Screening of crystals that contain magnesium for a target Debye temperature

Among 13 crystals that contain magnesium, a crystal with a Debye temperature of 271 K, within 9 K, was sought. The Debye temperature was calculated for one candidate at a time with MACE-MPA-0 in MACE. The candidates and their volumes per atom, as obtained in earlier calculations, are as follows.

```
candidate    structure  volume per atom (Å³)
Mg2ZnHgO4       P4/mmm                11.525
MgInAgSe3           Cm                28.416
MgFeS2O8          Amm2                11.995
Mg2Zn2TeS3        Amm2                24.073
MgCu2SiSe3S         Cm                21.672
Mg4Zn3O7           R3m                 9.879
MgCd3O4          Pm-3m                12.850
MgBi2O6         Pmn2_1                14.030
Mg4Se3S          Pm-3m                20.084
Mg3AsP            Cmme                22.898
Mg6Si2SO          C2/m                18.720
Li2MgSnS4           Pc                22.808
Mg4ZnSe5          C2/m                20.536
```

The choice of candidates relied on earlier results for crystals that contain magnesium, in which the Debye temperature is mostly lower where the volume per atom is larger. For Mg4ZnSe5, the first candidate, the calculated Debye temperature is 357 K. This is above the target, so a crystal with a larger volume per atom was chosen next: Mg2Zn2TeS3, whose volume per atom is 24.073 Å³. It gives 268 K. This crystal meets the criterion, and the search stops here.